### Tuning the uniaxial stress of LiLaAg2 (P4/mmm) by strain along [110] under uniaxial stress

This search concerned the strain along [110] under uniaxial stress needed for LiLaAg2 (P4/mmm) to reach a uniaxial stress of −0.20 GPa, within 0.04 GPa. The uniaxial stress was calculated with rSCAN, using VASP. Runs could be performed only at -1.6, -0.8, +0.8 and +1.6 %.

The first run, at +0.8 %, gave 0.18 GPa. At this stage the result was too high. It is known that more stretching needs more tensile stress, so the search moved to −0.8 %. There the value was −0.19 GPa. That value was close enough to −0.20 GPa, and no further runs were made. In total the search took two runs.